At which biaxial strain in the (001) plane does the mean nearest-neighbour distance of V2CoNiSi2 (P-4m2) reach 2.340 Å, to within 0.001 Å? Calculations with MACE-MPA-0 in MACE 0.3.16 answer the question. The available runs cover -1, -0.5, 0, +0.5 and +1 % and nothing in between.

Starting from 0 %, the calculation gives 2.344 Å. So far the result is too high, and stretching a crystal usually moves its atoms apart. That points the search toward -1 %, where the value becomes 2.337 Å. Treating the change between the last two runs as linear, we expect the target near -0.57 %. The run at -0.5 %, the nearest available, gives 2.340 Å. This result falls inside the tolerance, and the search stops here.